# Zn3Te2Se (Cmc2_1): adjusting biaxial strain in the (001) plane to reach a chosen volume per atom

Task for Zn3Te2Se (Cmc2_1): tune the biaxial strain in the (001) plane until the volume per atom hits 27.8 Å³, within 0.1 Å³. All runs use PBE in GPAW. The only settings we can calculate are 0, +1.5, +3 and +4.5 %.

First run at +4.5 %: 29.1 Å³. The value so far is too high. Since stretching a crystal usually gives it more volume, the next run moves to +1.5 %, which gives 27.9 Å³. That is within the tolerance. The search takes two runs in total.